# Finding the biaxial strain in the (0001) plane at which Ga2TeSe (R3m) attains a chosen maximum zone-centre phonon frequency without LO shift

Using PBE+D3(BJ) in VASP 6.6.1, I searched for the biaxial strain in the (0001) plane at which the calculated maximum zone-centre phonon frequency without LO shift of Ga2TeSe (R3m) equals 295.6 cm⁻¹ to within 0.8 cm⁻¹. Calculations can be carried out only at the following settings: -2, -1, 0, +1 and +2 %.

I began at 0 % and obtained 287.9 cm⁻¹.

With the result below the target and no direction yet known, I tried -2 % next, which gave 295.4 cm⁻¹. This is close enough to 295.6 cm⁻¹ to fall within the tolerance, so no further runs were needed.